Screening crystals of space group Cmcm that contain chlorine for a specified band gap

Which of 8 crystals of space group Cmcm that contain chlorine has a band gap of 5.125 eV, within 0.200 eV? The band gap is calculated for one candidate at a time with PBE in Quantum ESPRESSO. The mean nearest-neighbour distance of each candidate is known from previous calculations:

| candidate | mean nearest-neighbour distance (Å) |
|---|---|
| CsAu2Cl3 | 2.7042 |
| CsSrCl3 | 3.0243 |
| CsAgCl2 | 2.8186 |
| CuBiSCl2 | 2.5548 |
| PbBiClO2 | 2.5078 |
| MgTiCl3 | 2.4912 |
| TlCl | 3.0096 |
| RbSrCl3 | 2.9808 |

Trend from earlier results, limited to crystals of space group Cmcm that contain chlorine: larger mean nearest-neighbour distance, mostly larger band gap. Candidates are picked accordingly.

The first candidate is CuBiSCl2, with a calculated band gap of 0.642 eV.

The result falls short of the target. Next is a crystal with a larger mean nearest-neighbour distance, CsSrCl3 (3.0243 Å), which gives 5.242 eV.

The target value 5.125 eV is met by this crystal, and the search stops.